We are looking among 16 crystals that contain molybdenum for one with a Fermi velocity of 2.46 ×10⁵ m/s, give or take 0.20 ×10⁵ m/s. Each candidate is calculated separately with PBEsol in VASP. The crystal structures were relaxed beforehand with PBE, a different method from the one used here.

For all candidates the mean atomic mass is known in advance:

| candidate | mean atomic mass (u) |
|---|---|
| VMoN2 (Pmm2) | 43.7 |
| TiMoN2 (P3m1) | 43.0 |
| TaMo (Cmmm) | 138.4 |
| RuMo (CsCl type) | 98.5 |
| MoGe2 (I4/mmm) | 80.4 |
| WMoN2 (Imm2) | 77.0 |
| Mo2C (P-3m1) | 68.0 |
| NbW2Mo (Imm2) | 139.1 |
| WMo (Cmmm) | 139.9 |
| WMo3 (R-3m) | 117.9 |
| HfMoN2 (P-6m2) | 75.6 |
| NbMo (CsCl type) | 94.4 |
| W3Mo (R-3m) | 161.9 |
| TaWMo2 (Heusler) | 139.2 |
| Co2NiMo (Pmm2) | 68.1 |
| MoP (WC type) | 63.5 |

We can use what is known for crystals that contain molybdenum. In earlier results, those with a higher mean atomic mass mostly had a higher Fermi velocity, so that is how we pick. The first calculation, for NbMo, gives a Fermi velocity of 8.29 ×10⁵ m/s. Since that is too high, we choose TiMoN2, with a lower mean atomic mass of 43.0 u, and obtain 2.50 ×10⁵ m/s. With 2.50 ×10⁵ m/s, TiMoN2 is within range of 2.46 ×10⁵ m/s. That took two runs.